Target for this series: a pressure of 5.7 GPa for SiC (wurtzite), within 0.3 GPa, by adjusting the uniaxial strain along z. Calculations are done with PBEsol in the unnamed code. It should be recorded that runs were possible at -3, -2.4, -1.8 and -0.6 % and at no other settings.

At -1.8 %, the result was 4.2 GPa.

It is known that stretching a crystal lowers the pressure in it. As the present value is too low, the search moved to -2.4 %, which gave 5.6 GPa. This result falls within the accepted tolerance around the target of 5.7 GPa. No further setting was tested.